This search looks for the share of Si replaced by Ge at which the mean nearest-neighbour distance of Si3SnO8 (Pmmm) comes to 1.8167 Å, within 0.0060 Å, using PBE in CP2K. Only the settings 0, 33.3, 66.7 and 100 % are available for runs.

Starting at 66.7 %, the calculation gives 1.8961 Å.

Too high, and with only one run the right direction is unclear, so we probe 33.3 %, which returns 1.8625 Å.

Since the last step did not go far enough, the next run lies beyond it, at 0 %, and gives 1.8197 Å.

This value falls within the tolerance, and the search concludes.